# A search over share of Ga replaced by Al for a chosen mean nearest-neighbour distance of GaInN2 (Cm)

For GaInN2 (Cm), the question was at which share of Ga replaced by Al its mean nearest-neighbour distance would equal 1.9802 Å, to within 0.0030 Å. Runs with PBE in VASP 6.6.1 were made to answer it. Runs could be performed only at 0, 33.3, 66.7 and 100 %.

Starting at 100 %, the first result was 1.9692 Å. Since the first run was at the limit of the range and gave too low a value, every remaining candidate lay on one side of it. The following run used 66.7 % and returned 1.9822 Å. This was within the tolerance, and the search ended there.